## Screening nitrogen-doped crystals that contain oxygen by gap between filled and empty levels

Search across 12 nitrogen-doped crystals that contain oxygen. Target gap between filled and empty levels: 0.443 eV ± 0.030 eV. Each candidate is run with PBEsol in the unnamed plane-wave code. Change in volume per atom of the candidates, from earlier calculations:

```
candidate    crystal structure                     defect  change in volume (%)
Ca2PtO4                   Pbam  N-doped, cell of 28 atoms                 0.110
AlHO2                     Pa-3  N-doped, cell of 32 atoms                 1.181
GdTaO4                    C2/c  N-doped, cell of 24 atoms                 0.725
Al4SnO8                   C2/m  N-doped, cell of 39 atoms                 0.576
BaSrCa2Sb2O               I4mm  N-doped, cell of 35 atoms                 0.223
CaFe2Si4O12                 C2  N-doped, cell of 38 atoms                −2.257
HfSiO4                   P-6m2  N-doped, cell of 36 atoms                 0.616
ThHfSi2O8                I-4m2  N-doped, cell of 36 atoms                 0.424
BaZrO3                P6_3/mmc  N-doped, cell of 30 atoms                −0.076
GeSnO4                    P2/c  N-doped, cell of 24 atoms                 1.004
SrRu2O6                  P-31m  N-doped, cell of 27 atoms                 0.074
Sc2O3                     C2/m  N-doped, cell of 30 atoms                 0.592
```

Earlier results for nitrogen-doped crystals that contain oxygen show that a larger change in volume per atom mostly comes with a larger gap between filled and empty levels. This guides the choice of candidate. N-doped ThHfSi2O8 is run first and gives 0.000 eV. Result too low. Next candidate N-doped AlHO2, change in volume per atom 1.181 %, larger than before. Result 0.839 eV. A straight line through the last two results puts the target at a change in volume per atom of about 0.824 %. Closest remaining: N-doped GdTaO4 (0.725 %), giving 0.429 eV. N-doped GdTaO4 gives 0.429 eV. Target met after three runs.